## Finding the share of Ti replaced by Ta at which BaTiO3 (cubic perovskite) has a given mean nearest-neighbour distance

We want the mean nearest-neighbour distance of BaTiO3 (cubic perovskite) to be 2.2045 Å, within 0.0030 Å. The question is which share of Ti replaced by Ta gives this. Calculations with PBEsol in the unnamed code answer it. The runs can be done at 0, 33.3, 66.7 and 100 %. No other settings are possible.

First, a run at 0 %. This gives 2.1494 Å. Step 2. The value from the first run is too low. That run used an end setting, so all remaining settings lie on one side of it. We take 33.3 % next. The result is 2.1572 Å.

Right direction, not far enough. Next is 100 %, which gives 2.2035 Å. At 100 % we get 2.2035 Å. This is close enough to 2.2045 Å. In total we made three runs.